We sought the pressure at which the minimum optical phonon frequency of Al2CO (P-6m2) reaches 300.01 cm⁻¹, within 0.50 cm⁻¹, using PBEsol calculations in VASP 6.6.1. Runs are available at 0, 3, 6 and 9 GPa and at no other settings.

A calculation at 9 GPa gives a value of 310.93 cm⁻¹. Since the first run was made at an extreme setting and the value obtained was too high, the remaining settings all lie on one side. Of these, 3 GPa is the next, and it gives 304.28 cm⁻¹. The last two values, joined by a straight line, point to about -0.9 GPa. Since 0 GPa is the closest available setting, it was used next and gives 300.14 cm⁻¹. This meets the target within the tolerance, and the search is therefore complete.